Here we search among crystals. There are 9 oxygen interstitials to choose from. We want a defect formation energy of 2.10 eV (within 0.10 eV). Each calculation uses VASP with PBE and covers one candidate. The table below lists the maximum shift of a host atom for each candidate. These values come from earlier calculations.

| candidate | crystal structure | defect | max. shift of a host atom (Å) |
|---|---|---|---|
| SiGe5N8 | I-4 | O interstitial, cell of 29 atoms | 0.59 |
| NbC | rock salt | O interstitial, cell of 33 atoms | 0.32 |
| Al2GaIn3N6 | Cm | O interstitial, cell of 37 atoms | 0.69 |
| Al2CuAgO4 | P-6m2 | O interstitial, cell of 33 atoms | 0.19 |
| B2SbAs | P-4m2 | O interstitial, cell of 33 atoms | 0.48 |
| Si3GeO8 | C2 | O interstitial, cell of 25 atoms | 0.83 |
| Al6Cu | C2/m | O interstitial, cell of 29 atoms | 0.17 |
| ScGaN2 | R-3m | O interstitial, cell of 29 atoms | 0.57 |
| Ga4GeO8 | C2/m | O interstitial, cell of 27 atoms | 0.94 |

For oxygen interstitials, past results show a trend. When the maximum shift of a host atom is larger, the defect formation energy is mostly higher as well. We let this guide the search. We begin with the O interstitial in B2SbAs. Its calculated defect formation energy is -0.96 eV. With the result below the target, the search moved to the O interstitial in Ga4GeO8, whose maximum shift of a host atom is larger at 0.94 Å, and obtained 2.13 eV. That is our crystal. In total we made two runs.